The aim is a mean nearest-neighbour distance of 2.555 Å (within 0.030 Å) among 11 crystals that contain gallium. WC calculations in SIESTA treat one candidate at a time.

Each candidate's mean atomic mass, available beforehand, is tabulated below.

| candidate | structure | mean atomic mass (u) |
|---|---|---|
| LuGaO3 | C2/m | 58.5 |
| GaCd2CuTe4 | Cm | 108.6 |
| LaGa3Cu | I4mm | 82.3 |
| Al2GaInSe6 | R3 | 71.2 |
| GaAl3N4 | P3m1 | 25.8 |
| AlGa2SbAs2N2 | P3m1 | 58.3 |
| TiGa | P4/mmm | 58.8 |
| CsGaSO | Pmm2 | 62.7 |
| ScAlGaBiO6 | R3 | 44.7 |
| Ga4As3P | P-43m | 66.8 |
| Sc2AlGaO6 | R3 | 28.3 |

Among crystals that contain gallium, a higher mean atomic mass has mostly gone with a larger mean nearest-neighbour distance in earlier results. The choice of candidates follows this trend.

The calculation for ScAlGaBiO6 comes first and returns 1.989 Å.

Since the value is too low, LaGa3Cu is tried next, having a higher mean atomic mass of 82.3 u. It yields 2.568 Å.

Matching the target of 2.555 Å, this crystal is the one sought, found after two runs.